The pressure is sought at which SnS2 (CdI2 type) has a volume per atom of 20.0 Å³ (tolerance 0.1 Å³). Runs are done with PBE+D3(BJ) in GPAW 26.7.0. The search is confined to 0, 1.5, 3, 4.5 and 6 GPa, since runs are possible at these settings only.

The first run, at 0 GPa, gives 22.4 Å³. Status: the value is too high. It is known that pressure lowers the volume per atom. Setting 1.5 GPa lies on the side this indicates, and its result is 21.5 Å³.

By a linear estimate the target lies at about 4.0 GPa. The nearest setting, 4.5 GPa, is run next and gives 20.3 Å³. The change was in the right direction but too small, so 6 GPa is run next and gives 19.8 Å³. Between 4.5 GPa and 6 GPa there is no further setting to try, and the target of 20.0 Å³ sits between their results without either being close enough. The nearest value is 19.8 Å³, from 6 GPa. Interpolation between the two points puts the target at about 5.4 GPa.